For TiSiC2 (P6_3mc), the biaxial strain in the (0001) plane giving an effective hole mass of 0.875 mₑ within 0.020 mₑ is located with LDA calculations in SIESTA. The crystal structures were relaxed with PBE before these calculations. Only -1.5, 0, +1.5 and +3 % are supported as settings for new runs.

At 0 %, a value of 0.571 mₑ is obtained.

The value is too low. To find which way to go, a run at +3 % is made, giving 0.865 mₑ. With this, 0.875 mₑ is matched within the tolerance after two runs, and the search is closed.